The aim is to find the pressure at which TaGa3 (I4/mmm) has a lattice parameter a of 3.719 Å, within 0.003 Å. Each run is a PBEsol calculation in CP2K 2026.2. No settings other than 0, 3, 6 and 9 GPa can be run.

The first run, at 0 GPa, gives 3.787 Å. Because pressure usually shortens the lattice parameters, a value that is too high calls for a move toward 6 GPa. That run gives 3.740 Å. From the last two runs, a linear estimate gives roughly 8.7 GPa. The closest setting that can be used is 9 GPa. It yields 3.719 Å. That meets the target of 3.719 Å. Search complete.